## Finding the biaxial strain in the (0001) plane that gives ScGe2SbTe5 (P3m1) a wanted mean nearest-neighbour distance

Here we search for the biaxial strain in the (0001) plane that gives ScGe2SbTe5 (P3m1) a mean nearest-neighbour distance of 2.9286 Å, within 0.0010 Å, using rev-vdW-DF2 in VASP. The choice is limited to -1, -0.5, 0, +0.5 and +1 %, the only settings at which runs can be made.

At 0 %, the first result is 2.9315 Å. The current value is too high. Since stretching a crystal usually moves its atoms apart, we choose −1 %, and the result is 2.9213 Å. A linear estimate from the last two runs points to about −0.28 %, so we run at −0.5 %, the closest setting, and get 2.9264 Å. The target 2.9286 Å falls between the results of the neighbouring settings −0.5 % and 0 %. Both are outside the tolerance, so no setting succeeds. The nearest is −0.5 % with 2.9264 Å, and a line through both results crosses the target at roughly −0.28 %.